This search aims to identify, among 8 crystals of space group R-3m that contain palladium, one whose Fermi velocity equals 5.580 ×10⁵ m/s within 0.090 ×10⁵ m/s. The Fermi velocity of each candidate is computed individually with r2SCAN in VASP. The underlying structures are those obtained from an earlier relaxation with PBEsol.

The candidates are listed below together with their mean atomic mass, which is known in advance.

```
candidate,mean atomic mass (u)
CoPd,82.7
Pd3Pt,128.6
AuPd,151.7
NiPd,82.6
PdPt,150.8
PdGeO2,52.8
FePd,81.1
MgPdO2,40.7
```

The choice of the next candidate is guided by earlier results for crystals of space group R-3m that contain palladium, in which a higher mean atomic mass is mostly accompanied by a higher Fermi velocity. The search starts with MgPdO2, for which the calculation gives 1.559 ×10⁵ m/s. Since the value falls short of the target, the next candidate should have a higher mean atomic mass. The calculation for AuPd, whose mean atomic mass is 151.7 u, gives 5.582 ×10⁵ m/s. The result matches the target of 5.580 ×10⁵ m/s within the tolerance, so this crystal is the one sought, found after two runs.